We search 13 crystals that contain germanium for a volume per atom of 14.846 Å³ within 0.500 Å³, running PET-MAD-S 1.6 in UPET 0.3.1 for one candidate after another. The mean atomic mass of each candidate is already known:

| candidate | mean atomic mass (u) |
|---|---|
| GeS (rock salt) | 52 |
| NiPd2RuGe2 (P-4m2) | 86 |
| NbGe (rock salt) | 83 |
| Si5Ge2C3 (I-4m2) | 32 |
| Si6GePb (P3m1) | 56 |
| GeSnSb4Te8 (Cm) | 121 |
| Si3Ge5SnPb (P1) | 77 |
| NaLiGe2 (Imm2) | 44 |
| TiNbSi3Ge (C2) | 50 |
| Ge7Te6Se (R3) | 97 |
| HfSi3Ge2N8 (Cm) | 37 |
| Si3Ge4Pb (Pm) | 73 |
| Si3Ge4SnPbC (Cm) | 71 |

In earlier results for crystals that contain germanium, the volume per atom is mostly larger where the mean atomic mass is higher. The search relies on this within these crystals.

For Ge7Te6Se, the first candidate, the calculated volume per atom is 27.399 Å³. Above the target, so the search turns to a lower mean atomic mass. TiNbSi3Ge, at 50 u, yields 14.624 Å³. This crystal meets the target of 14.846 Å³ within tolerance, so the search stops.